**Crystals that contain cadmium screened by bulk modulus**

The aim was to find which of 10 crystals that contain cadmium had a bulk modulus of 40.0 GPa, within 3.0 GPa. The bulk modulus was calculated for one candidate at a time with PBE in Quantum ESPRESSO. Values of the formation energy were available from earlier calculations for all candidates. They are collected in the table below.

| candidate | structure | formation energy (eV/atom) |
|---|---|---|
| GaInCdSe4 | I-4 | -0.60 |
| MgZn2CdS4 | P3m1 | -0.91 |
| MgZn2CdTe4 | P3m1 | -0.55 |
| MgZn2CdO4 | Amm2 | -1.57 |
| BeCdSeS | P3m1 | -0.58 |
| Cd2TeSe | R3m | -0.52 |
| LiCdPO4 | I-4 | -2.02 |
| MgZnCdO3 | P3m1 | -1.61 |
| Mg3CdO4 | Pm-3m | -2.14 |
| Ba3CdO4 | Pm-3m | -2.02 |

In earlier results for crystals that contain cadmium, those with a higher formation energy mostly had a lower bulk modulus, and this trend guided the search.

The search started from MgZn2CdS4, which gave 61.5 GPa. To bring the value down, a higher formation energy was needed. Cd2TeSe, with a formation energy of -0.52 eV/atom, came next and gave 39.8 GPa. This crystal satisfied the target within the tolerance, and no further candidates were checked.